**Finding the number of layers that gives InS (P6_3/mmc) the wanted band gap**

We seek the number of layers at which InS (P6_3/mmc) attains a band gap of 0.905 eV to within 0.040 eV, determining it through LDA calculations in SIESTA. The geometries entering these calculations stem from an earlier relaxation with PBE+D3(BJ). Because runs can be performed only at 1, 2, 3 and 4 layers, the discussion that follows is confined to these settings.

The search begins at 1 layer, where the result is 1.781 eV. A value that is too high at the very end of the range leaves only the settings on one side to be tried, and the search accordingly moved to 2 layers, where the result was 1.280 eV. The last step went in the right direction but not far enough, so the next run is made further on, at 3 layers, giving 1.042 eV. The previous step fell short, though in the correct direction, and a run at 4 layers beyond it gives 0.914 eV. Since this meets the target of 0.905 eV within the tolerance, the search ended here, having required four runs in all.